We want to find the biaxial strain in the (001) plane at which LaAu2Si2 (I4/mmm) has a density of 10.38 g/cm³, with a tolerance of 0.01 g/cm³. To do this, we run PBEsol calculations in VASP at several settings. The available settings are -1.5, -1, -0.5 and 0 %. Any answer therefore has to be one of these values.

At 0 %, the starting point, the calculation yields 10.27 g/cm³. The result so far is too low. Since stretching a crystal usually lowers its density, the next setting should lie on the side that corrects this, so we ran -1 %, which gave 10.38 g/cm³. This result meets the target within the tolerance, so we stopped the search at this point.